Finding the strain along [001] under uniaxial stress that gives Si4GeC3 (Cm) the density we want

I searched for the strain along [001] under uniaxial stress at which the density of Si4GeC3 (Cm) is 3.733 g/cm³, give or take 0.005 g/cm³, using PET-OMAD-S in UPET. The setup allows runs at -2, -1, 0, +1 and +2 %, but not at any other setting.

First I tried 0 % and got 3.688 g/cm³. With the current value too low, and given that stretching a crystal usually lowers its density, the sensible next step was -1 %. It produced 3.711 g/cm³. Drawing a straight line through the last two results puts the target near -2.0 %, so I went to the closest setting, -2 %, and got 3.733 g/cm³. With 3.733 g/cm³ at -2 %, the target of 3.733 g/cm³ is reached, in three runs altogether.

Below is a table of all the runs described above, in the order I made them.

```
strain (%)  density (g/cm³)
0                     3.688
-1                    3.711
-2                    3.733
```